Which share of Al replaced by Ga gives AlAs (rock salt) a density of 5.386 g/cm³, within 0.080 g/cm³, is the question here, and calculations with PBE in GPAW 26.7.0 settle it. Only the settings 0, 25, 50, 75 and 100 % enter the calculations, so the answer must come from among them.

The first run, at 75 %, gives 5.728 g/cm³. The first value is too high, but the way down is not yet clear. A run at 25 % gives 4.935 g/cm³. A linear estimate places the target at about 53 %. Taking the nearest available setting, 50 %, we obtain 5.338 g/cm³. The value now falls within the tolerance, which ends the search after three runs.